**NbSnSe4 (single layer): finding the biaxial strain in its plane that gives the wanted work function**

We want the work function of NbSnSe4 (single layer) to be 5.73 eV, give or take 0.01 eV. The setting we change is the biaxial strain in its plane. Each run is an LDA calculation in Quantum ESPRESSO. The crystal structures were relaxed beforehand with a different method, r2SCAN. Only a fixed set of settings can be run: 0, +1, +2 and +3 %.

The first try is at 0 %, and it gives 5.68 eV. Since the first setting was at the end of the list and gave a value that is too low, the remaining settings all lie on one side. We take +2 %. The result is 5.78 eV.

Using a straight line through the last two runs, we expect the target near +1.0 %. The closest setting is +1 %, and it gives 5.73 eV. That falls within the tolerance. We are done after three runs.